### Adjusting strain along [0001] under uniaxial stress to set the transverse strain of Mg2SnF6 (P-62m)

The aim was a transverse strain of -0.113 % for Mg2SnF6 (P-62m), with a tolerance of 0.020 %, reached by varying the strain along [0001] under uniaxial stress. All runs were done in UPET at the PET-OMat-S level. Runs were available for -1, -0.5, +0.5 and +1 %, and only for these.

Starting at -1 %, the calculation returned 0.237 %. The result up to this point was too high, and a crystal that is stretched in one direction usually shrinks across it. The search accordingly moved to +0.5 %, where the value was -0.119 %. With this the target of -0.113 % was met within the tolerance, and the search stopped.